## Band gap screening across crystals that contain aluminium

Which of these 13 crystals that contain aluminium reaches a band gap of 5.31 eV, to within 0.10 eV? Candidates were calculated one by one, HSE06 in VASP 6.6.1. Geometries come from an earlier relaxation with PBE.

Mean atomic mass is available for all candidates beforehand:

| candidate | structure | mean atomic mass (u) |
|---|---|---|
| CrAl3O6 | R3 | 23 |
| AlAuAsI | R3m | 106 |
| ScAl2Ga2N5 | P1 | 31 |
| AlCuSe2 | I-42d | 62 |
| Sc3AlGa4S12 | R3 | 41 |
| Al2SiGeO7 | Cm | 24 |
| NaAlS2 | P3m1 | 29 |
| Al2GaAs3 | Cmc2_1 | 58 |
| TaAlSi2O8 | I-4m2 | 33 |
| ScAlO3 | R-3c | 24 |
| AlGaFe2F10 | C2/m | 28 |
| AlGaBi2O6 | R3 | 61 |
| AlGa2AsP2 | P3m1 | 51 |

For crystals that contain aluminium, previous results show a trend: higher mean atomic mass, mostly smaller band gap. The choice of candidates follows it.

1. I started with Al2GaAs3. Result: 2.02 eV.
2. The result is too low. CrAl3O6, whose mean atomic mass is 23 u and so lower, gives 5.36 eV.

This crystal meets the target within the tolerance. Total: two runs.